The density of Cu2ZnSnS4 (I-4) as a function of biaxial strain in the (001) plane

At which biaxial strain in the (001) plane does the density of Cu2ZnSnS4 (I-4) come to 4.628 g/cm³, to within 0.005 g/cm³? This question is addressed through PBEsol calculations carried out in the unnamed plane-wave code. Only the settings 0, +1.2, +2.4 and +3.6 % are open to calculation in the present work.

The initial run was made at +3.6 % and produced 4.593 g/cm³. Because stretching a crystal usually lowers its density, a value that is too low indicates which side of the range to pursue. The run at +2.4 % was chosen on that basis and yields 4.625 g/cm³. The tolerance is met, and the search is accordingly closed.